# On the biaxial strain in the (0001) plane required for a given effective hole mass of Rh2O3 (R-3c)

For Rh2O3 (R-3c), the biaxial strain in the (0001) plane is sought at which the effective hole mass equals 2.9 mₑ within a tolerance of 0.1 mₑ. The calculations are done with r2SCAN in the unnamed plane-wave code. Only the settings -0.8, 0, +0.8 and +1.6 % are available for the runs.

The search begins at +0.8 %, where the result is 2.3 mₑ. This value is too low. Since a single run does not show in which direction to move, a second run is made at −0.8 %. It gives 2.9 mₑ. This lies within the tolerance of the target value, and no further runs are needed.